## Matching a set Fermi velocity within a group of crystals of three elements

There are 13 crystals of three elements to choose from. We look for one with a Fermi velocity of 2.99 ×10⁵ m/s, within 0.20 ×10⁵ m/s. The Fermi velocity is calculated with PBE in Quantum ESPRESSO, one candidate at a time. The crystal structures were relaxed beforehand with LDA.

For all candidates, the mean atomic mass is known in advance. It is listed below.

<table>
<tr><th>candidate</th><th>structure</th><th>mean atomic mass (u)</th></tr>
<tr><td>HfNbN2</td><td>P3m1</td><td>74.9</td></tr>
<tr><td>AgAu2Sn</td><td>P-6m2</td><td>155.1</td></tr>
<tr><td>In2SbP</td><td>Cm</td><td>95.6</td></tr>
<tr><td>Nb2WMo</td><td>P2/m</td><td>116.4</td></tr>
<tr><td>NiPtSi2</td><td>P4mm</td><td>77.5</td></tr>
<tr><td>TaNbC2</td><td>P-6m2</td><td>74.5</td></tr>
<tr><td>PdPTe</td><td>Cm</td><td>88.3</td></tr>
<tr><td>NbAlRu2</td><td>P4/mmm</td><td>80.5</td></tr>
<tr><td>TiNbN2</td><td>P3m1</td><td>42.2</td></tr>
<tr><td>NiIrSi2</td><td>P4mm</td><td>76.8</td></tr>
<tr><td>In2CoNi</td><td>P4/mmm</td><td>86.8</td></tr>
<tr><td>Nb2AsP</td><td>Imm2</td><td>72.9</td></tr>
<tr><td>MnZn2Ni</td><td>P4/mmm</td><td>61.1</td></tr>
</table>

The choice is guided by earlier results for crystals of three elements. In those, the mean atomic mass and the Fermi velocity mostly increase together. A higher mean atomic mass therefore points to a higher Fermi velocity.

NiPtSi2 is calculated first. Its Fermi velocity is 5.81 ×10⁵ m/s.

The result is above the target. The next candidate should have a lower mean atomic mass. We take TiNbN2, whose mean atomic mass is 42.2 u. It gives 3.03 ×10⁵ m/s.

The tolerance is met. We have found the crystal we were looking for.